Tuning the mean nearest-neighbour distance of Zn7Se5S2 (R3m) by varying the strain along [0001] under uniaxial stress

The task is to find the strain along [0001] under uniaxial stress that gives Zn7Se5S2 (R3m) a mean nearest-neighbour distance of 2.4359 Å within 0.0005 Å. Each run is a SevenNet-l3i5 calculation in SevenNet. The set of possible settings is fixed: 0, +0.75, +1.5 and +2.25 %.

The first run, at 0 %, gives 2.4328 Å. So far the value is too low. The next setting follows from the fact that stretching a crystal usually moves its atoms apart, which points to +0.75 %. Its result is 2.4360 Å. That meets the target within the tolerance, and the search ends there. Interpolated, the exact target of 2.4359 Å corresponds to about +0.727 %.